Here we search among 12 crystals of four elements for one with a mean nearest-neighbour distance of 1.869 Å, within 0.030 Å. Each candidate is calculated in turn with HISS in the unnamed plane-wave code. Each candidate comes with a known mean atomic mass, as listed below.

| candidate | mean atomic mass (u) |
|---|---|
| FeCoRuGe (F-43m) | 72.12 |
| Ti2NbMoN2 (Imm2) | 52.10 |
| TaAl2N3O (Immm) | 41.85 |
| Gd4BiSbO4 (P4/mmm) | 102.37 |
| Hf3TaSiC (Aem2) | 126.09 |
| Zn2AlAuTe4 (I-42m) | 108.14 |
| AlGaCu10Hg4 (Cmmm) | 95.91 |
| NiCuPd2Sn4 (C2/m) | 101.24 |
| Hf3TaSiGe (Aem2) | 136.19 |
| CdCu2GeTe4 (I-42m) | 102.82 |
| Sc2TaN3O (Immm) | 46.98 |
| In6SbAs4P (P3m1) | 95.11 |

Among crystals of four elements, a higher mean atomic mass has mostly gone together with a larger mean nearest-neighbour distance in earlier results. This helps us decide which candidate to try. Gd4BiSbO4 goes first, with a mean nearest-neighbour distance of 2.510 Å. The value is too high. TaAl2N3O has a lower mean atomic mass, namely 41.85 u, so it comes next, giving 1.825 Å. Going by a linear estimate through the last two results, the target lies at a mean atomic mass near 45.74 u. Among the remaining crystals, Sc2TaN3O is closest with 46.98 u, and it gives 1.931 Å. No untried candidate has a mean atomic mass between 41.85 u and 46.98 u, which is where the results so far and the search rule place the wanted crystal. The search therefore closes here, after three runs, with TaAl2N3O's 1.825 Å as the closest result.